We want to find the biaxial strain in the (110) plane at which CoPt3 (Cu3Au type) has a maximum atomic orbital moment of 0.064 μB, give or take 0.001 μB. To find it, we run PBEsol+SOC calculations in VASP 6.6.1. Before these calculations, all structures were relaxed with PBEsol. The available settings are limited to -1, 0, +1 and +2 %.

We start at -1 % and get 0.054 μB. The value from the first run, made at one end of the range of settings, is too low. The remaining candidates all lie on one side of it. Taking 0 % next, we get 0.057 μB. The last two runs, joined by a straight line, put the target at roughly +2.3 %. At +2 %, the closest setting to that, the result is 0.064 μB. This is close enough to the target, and no further runs are needed.

The following table gathers every run described so far, listed in the order they were made.

```
strain (%),max. orbital moment of an atom (μB)
-1,0.054
0,0.057
2,0.064
```